# Tuning the mean nearest-neighbour distance of TiO2 (rutile) through the strain along [001] under uniaxial stress

At which strain along [001] under uniaxial stress does the mean nearest-neighbour distance of TiO2 (rutile) come to 1.9575 Å, within 0.0010 Å? Calculations with WC in SIESTA answer this. Results are available for -1.5, -0.75, 0, +0.75 and +1.5 %, and nowhere in between.

The first run, at -0.75 %, gives 1.9403 Å. It is known that stretching a crystal usually moves its atoms apart. With the current value too low, the next setting is +0.75 %, and it gives 1.9514 Å. A linear estimate from the previous two runs gives about +1.57 %. Next comes +1.5 %, the nearest available setting, with 1.9572 Å. With the target of 1.9575 Å met within the tolerance, the search ends.

All runs from the description above are collected here in the order of execution.

| strain (%) | mean nearest-neighbour distance (Å) |
|---|---|
| -0.75 | 1.9403 |
| 0.75 | 1.9514 |
| 1.5 | 1.9572 |